For Na2Se (antifluorite), which thickness of a film with (110) faces gives a band gap of 2.759 eV, within 0.007 eV? We answer this with calculations in GPAW, using HSE06@PBE. All structures had first been relaxed with PBE, and the calculations were then done on them. The choice of settings is limited to 4.8, 9.7, 14.5 and 19.4 Å, and no further values can be calculated.

The first run, at 14.5 Å, gives 2.778 eV. This is above the target. With only one result, the direction is not yet known, so a second run at 4.8 Å is needed. It yields 2.900 eV. Going in that direction made matters worse. A run at 19.4 Å, on the other side, gives 2.755 eV. This is within the tolerance of the target, and the search is complete.